Biaxial strain in the (001) plane needed to reach a target mean nearest-neighbour distance in Si4Ge5Sn (I-4m2)

For Si4Ge5Sn (I-4m2), the question is which biaxial strain in the (001) plane gives a mean nearest-neighbour distance of 2.4366 Å, within 0.0020 Å. Calculations with PBEsol, run in VASP 6.6.1, are used to answer it. The runs were limited to -3.6, -2.4, -1.2 and 0 %, and any answer has to be chosen from among these settings.

We begin at −3.6 %, where the calculation gives 2.4020 Å. Because stretching a crystal usually moves its atoms apart, a result that is too low tells us which side to search on. The next run uses −2.4 % and gives 2.4137 Å. Drawing a straight line through the last two points gives about −0.1 % for the target. The nearest setting we can use is 0 %. It gives 2.4380 Å. That result is close enough to the target of 2.4366 Å, and no further runs are needed.